Among 9 crystals of space group R-3m, I am looking for one with a degree of spin polarisation near the Fermi level of 50.35 %, within 2.00 %. I calculate the degree of spin polarisation near the Fermi level one candidate at a time with r2SCAN in the unnamed plane-wave code. The crystal structures used here had already been relaxed with PBEsol before I ran these calculations. The following table lists the known mean atomic mass for each candidate.

```
candidate   mean atomic mass (u)
NiPd                       82.56
CoCu                       61.24
Mn2GaCo4Sn                 66.76
Mn2GaCo4Si                 55.43
Mn2GaCo4Ge                 61.00
Co3Ru4                     83.01
CoW                       121.39
FeNi                       57.27
Mn2GaCo4Pb                 77.82
```

I used a trend from earlier results for crystals of space group R-3m. Those with a higher mean atomic mass mostly have a lower degree of spin polarisation near the Fermi level.

1. First I calculated FeNi, and the degree of spin polarisation near the Fermi level is 67.30 %.
2. Above target, so the next candidate is Mn2GaCo4Sn, with a higher mean atomic mass of 66.76 u. It gives 22.51 %.
3. Drawing a straight line through the two latest results suggests a mean atomic mass of roughly 60.86 u. The closest remaining crystal is Mn2GaCo4Ge, at 61.00 u, which yields 58.51 %.
4. From a linear estimate over the last two runs, the mean atomic mass should be about 62.31 u. The closest remaining candidate is CoCu at 61.24 u, which gives 49.19 %.

This crystal meets the target of 50.35 %, and I stopped the search here.